The target was a formation energy of -0.78 eV/atom, within 0.03 eV/atom, among 11 crystals that contain gallium. Each candidate was calculated separately with PBEsol in VASP.

Values of the volume per atom, taken from earlier calculations, were available for all candidates and are listed below.

```json
[
  {"candidate": "TiGaNi (P-62m)", "volume per atom (Å³)": 13.4},
  {"candidate": "ScGa2BN4 (Pm)", "volume per atom (Å³)": 10.6},
  {"candidate": "GaB2Sb3 (Imm2)", "volume per atom (Å³)": 21.0},
  {"candidate": "Ga6InN7 (R3m)", "volume per atom (Å³)": 11.9},
  {"candidate": "GaIn2 (Cmmm)", "volume per atom (Å³)": 23.0},
  {"candidate": "GaAuNCl (R3m)", "volume per atom (Å³)": 15.0},
  {"candidate": "GaInAsP3 (P3m1)", "volume per atom (Å³)": 22.4},
  {"candidate": "ScGa5N6 (R3)", "volume per atom (Å³)": 11.8},
  {"candidate": "AlGa3Ag4Te4Se4 (C2)", "volume per atom (Å³)": 27.0},
  {"candidate": "Ga5P4N (Imm2)", "volume per atom (Å³)": 18.1},
  {"candidate": "AlGa7As8 (P3m1)", "volume per atom (Å³)": 22.7}
]
```

Among crystals that contain gallium, a larger volume per atom had mostly gone with a higher formation energy in earlier results, and the candidates were chosen accordingly.

Ga5P4N was calculated first and gave -0.35 eV/atom. The value lay above the target. ScGa5N6, with a smaller volume per atom of 11.8 Å³, was calculated next and gave -0.78 eV/atom. This crystal was the one sought, and no further candidates were examined.